We look for the biaxial strain in the (100) plane that brings the volume per atom of B3PN2 (Imm2) to 8.269 Å³, within 0.030 Å³, using BLYP calculations in SIESTA 5.4.2. Runs are possible only at the following settings: 0, +1.2, +2.4 and +3.6 %.

The first run, at 0 %, gives 8.117 Å³. +2.4 % is chosen next, because the value is too low and stretching a crystal usually gives it more volume. It gives 8.467 Å³. A linear estimate from the last two runs gives about +1.0 %. The next run uses the nearest setting, +1.2 %, and gives 8.290 Å³. That is within the tolerance. The search stops here, after three runs.

The table lists every run, in order of execution.

| strain (%) | volume per atom (Å³) |
|---|---|
| 0 | 8.117 |
| 2.4 | 8.467 |
| 1.2 | 8.290 |